Which of the 10 crystals of two elements has a volume per atom of 11.022 Å³, give or take 0.700 Å³? I checked one candidate at a time with r2SCAN+D4 calculations in the unnamed code.

Each candidate's mean atomic mass was known in advance:

```
candidate           mean atomic mass (u)
CaF2 (fluorite)                    26.02
CdS (zinc blende)                  72.23
InN (wurtzite)                     64.41
InAs (zinc blende)                 94.87
MgF2 (rutile)                      20.77
CaF2 (Pnma)                        26.02
CaF2 (P6_3/mmc)                    26.02
CaF2 (rutile)                      26.02
GaP (wurtzite)                     50.35
GaSb (wurtzite)                    95.74
```

Among crystals of two elements, a higher mean atomic mass has mostly gone with a larger volume per atom in earlier results. That steered which candidate I picked next.

Starting with CdS, I got a volume per atom of 25.097 Å³. Too high, so I picked MgF2, whose mean atomic mass of 20.77 u is lower. Its result was 10.775 Å³. That matches the target of 11.022 Å³, so the search among the crystals ended here after two runs.